### A target net spin moment per atom among crystals that contain gadolinium

For 10 crystals that contain gadolinium, the net spin moment per atom is calculated with PBEsol in VASP, candidate by candidate, until one reaches 2.798 μB within 0.080 μB.

Earlier calculations give the volume per atom of each candidate, listed below.

| candidate | structure | volume per atom (Å³) |
|---|---|---|
| GdFe2Ge2 | I4/mmm | 15.7 |
| GdYTe2 | P-6m2 | 28.8 |
| GdInFeO4 | I4mm | 12.2 |
| GdCo2 | cubic Laves | 14.4 |
| Gd2AuSb4 | P-4m2 | 25.9 |
| GdCl3 | P6_3/m | 23.5 |
| GdS | zinc blende | 29.1 |
| YbGdAl2O6 | P-3m1 | 11.6 |
| GdCoAgB2 | I-4m2 | 12.5 |
| KGdCo2O6 | P4/mmm | 10.5 |

In crystals that contain gadolinium, the net spin moment per atom is mostly larger when the volume per atom is larger, as earlier results show. The search uses this trend to pick candidates.

Calculation of GdInFeO4 comes first and gives 1.431 μB. The result is too low, so the next candidate has a larger volume per atom: Gd2AuSb4, with 25.9 Å³. It gives 1.958 μB. Too low. The next candidate, GdS, has a larger volume per atom of 29.1 Å³ and gives 3.470 μB. The linear estimate from the last two results is a volume per atom of about 27.7 Å³. The closest remaining candidate is GdYTe2, with 28.8 Å³. It gives 2.095 μB. Result of the search: no match. Over four runs, the computed values together with the search rule have placed the expected volume per atom between 28.8 Å³ and 29.1 Å³, and no untried candidate is in that range. The closest value obtained is 3.470 μB for GdS.